Among 12 crystals of three elements, one with a density of 8.4 g/cm³ to within 0.2 g/cm³ is sought. Candidates are calculated one after another, using MACE-MPA-0 in MACE.

For each candidate, the mean atomic mass is known in advance. The values are as follows.

```
candidate                  mean atomic mass (u)
Ca2OsH6 (Fm-3m)                            30.7
CdZnS2 (I-42d)                             60.5
Ga3InN4 (Cm)                               47.5
LiCoF4 (I4_1/amd)                          23.6
YCN (C2/m)                                 38.3
Mo2AsP (P-6m2)                             74.4
MnCr3Si4 (R3)                              40.4
TiTaW2 (P4/mmm)                           149.1
RbMgF3 (cubic perovskite)                  33.4
Li2SO4 (P2_1/c)                            15.7
Mg3B2S6 (Pnnm)                             26.1
Ti3NbB4 (Pm)                               35.0
```

Earlier results for crystals of three elements show that those with a higher mean atomic mass mostly have a higher density. This guides the choice of candidates.

1. The first candidate is Li2SO4, with a calculated density of 2.1 g/cm³.
2. Since the value falls short of the target, the search moves to a higher mean atomic mass and takes Mo2AsP (74.4 u). Its result is 8.3 g/cm³.

Mo2AsP meets the target with 8.3 g/cm³, after two runs.